The question now is which of 11 crystals that contain bismuth has a formation energy of -2.00 eV/atom, to within 0.08 eV/atom. I calculate the formation energy with SevenNet-l3i5 in SevenNet, one candidate at a time.

I start from the volume per atom of the candidates, which is known from earlier calculations:

```
candidate	volume per atom (Å³)
SrBiClO2 (Cmcm)	20.999
Bi2SCl2O (P-4m2)	22.439
Li2NbBiO6 (R3)	12.392
LaGa2BiO6 (P4/mmm)	11.925
NaLiBi2O6 (R3)	14.088
Cr3NiBi4 (P-3m1)	22.977
NbPb2BiO6 (I4/m)	15.406
Ag3Bi2SbTe6 (P-3m1)	29.600
BaVBi2 (I4/mmm)	33.220
NaAgBi2O6 (R3)	15.182
GaInBi2 (P4_2/nmc)	30.208
```

Earlier results for crystals that contain bismuth show that those with a larger volume per atom mostly have a higher formation energy. I use this to guide my choice.

My first choice is Ag3Bi2SbTe6, with a result of -0.14 eV/atom. Since the value lies above the target, I choose a crystal with a smaller volume per atom. This is Li2NbBiO6 (12.392 Å³), which gives -1.80 eV/atom. That is too high, so I turn to a crystal with a smaller volume per atom: LaGa2BiO6, at 11.925 Å³. It gives -1.97 eV/atom. The result lies within the tolerance of the target, which makes this the crystal I wanted.